The target is a band gap of 0.27 eV for In4Te2SeS (P3m1), within 0.01 eV. To find the strain along [11-20] under uniaxial stress that gives it, runs with r2SCAN+rVV10 in VASP were made. Before these calculations, all structures had been relaxed with PBE+D3(BJ). Only the following settings are available for the runs: -1, -0.5, 0, +0.5 and +1 %.

Starting at −0.5 %, the calculation yields 0.33 eV.

One run leaves the direction open, and the value is too high. The second run, at 0 %, gives 0.30 eV.

The last two runs, joined by a straight line, point to about +0.50 %. Taking the nearest setting, +0.5 %, gives 0.27 eV.

This lies within the tolerance, and the search ends here.

In the table that follows, each run is given in the order in which it was performed.

| strain (%) | band gap (eV) |
|---|---|
| −0.5 | 0.33 |
| 0 | 0.30 |
| 0.5 | 0.27 |